Our goal here is a mean nearest-neighbour distance of 2.46 Å for As (R-3m), within 0.01 Å. We vary the number of layers and calculate each setting with LDA in VASP. The settings we can actually compute are 1, 2, 3 and 4 layers, and that is the full list.

Our first try is at 4 layers, and it comes out at 2.51 Å. Starting at an end of the range, we get a value that is too high. That leaves one direction to search in. 2 layers comes next and gives 2.49 Å.

We move in the right direction, just not far enough. Next comes 1 layer, and it gives 2.46 Å. This one lands close enough to 2.46 Å, inside the tolerance, and the search ends.